Using PBEsol in VASP 6.6.1, we search for the pressure at which the minimum optical phonon frequency of NaBi (P4/mmm) comes to 107 cm⁻¹, allowing a deviation of 1 cm⁻¹. We can run the calculation only at 0, 0.5, 1 and 1.5 GPa.

The search opens with a run at 0 GPa. It yields 104 cm⁻¹. With the first run at the outermost setting and its value too low, all remaining settings lie on a single side. The calculation therefore continues with 1 GPa, which yields 110 cm⁻¹. A straight line through the two latest runs meets the target near 0.50 GPa. The closest setting on offer is 0.5 GPa. It returns 107 cm⁻¹. Here the result reaches the target of 107 cm⁻¹ within the tolerance, and the search ends.

The following table lists every run described above, in the order in which it was made.

```
pressure (GPa),min. optical phonon at Γ (cm⁻¹)
0,104
1,110
0.5,107
```